The task is to find, among 9 crystals that contain tin, a crystal whose minimum direct gap lies within 0.060 eV of 1.049 eV. Candidates are calculated one after the other with LDA in CP2K. The crystal structures had been relaxed with PBE+D3(BJ) before these calculations. Each candidate's mean atomic mass is known beforehand and is shown in the following table.

| candidate | mean atomic mass (u) |
|---|---|
| MgSn3O4 (P4mm) | 55.6 |
| MgSnO2 (P2_1/m) | 43.8 |
| TiSn2Se2S4 (P-3m1) | 63.5 |
| ZnCdSn2O4 (P4mm) | 59.9 |
| ZnSnO2 (Pm) | 54.0 |
| SiSn3S8 (C2/m) | 53.4 |
| SnSeS (P3m1) | 76.6 |
| CaSnF4 (P4/nmm) | 39.1 |
| CdSnO2 (P2_1/m) | 65.8 |

Since earlier results for crystals that contain tin show that those with a higher mean atomic mass mostly have a smaller minimum direct gap, the mean atomic mass of each candidate offered a guide to where its minimum direct gap would lie. The search starts with ZnSnO2, which gives a minimum direct gap of 0.732 eV. This is too low, so a crystal with a lower mean atomic mass is next: MgSnO2, whose mean atomic mass is 43.8 u. It gives 2.189 eV. According to a straight line through the last two results, a mean atomic mass of about 51.8 u should meet the target. The closest of the remaining crystals is SiSn3S8, with 53.4 u, which gives 1.074 eV. This is the crystal sought, since its result meets the target of 1.049 eV.